This memo tracks a search on AlGa3SbAs3 (Cm). The share of As replaced by P is varied until the lattice parameter b is 4.092 Å within 0.003 Å. All runs use GFN1-xTB in tblite. Runs are possible at 0, 33.3, 66.7, 83.3 and 100 % only.

The first run is at 66.7 %. It gives 4.073 Å. Too low, and one point cannot show the trend. Second run at 83.3 %: 4.062 Å. A straight line through the last two runs reaches the target at about 38 %. The nearest available setting is 33.3 %. It gives 4.094 Å. The result is close enough to 4.092 Å. The search ends here, after three runs.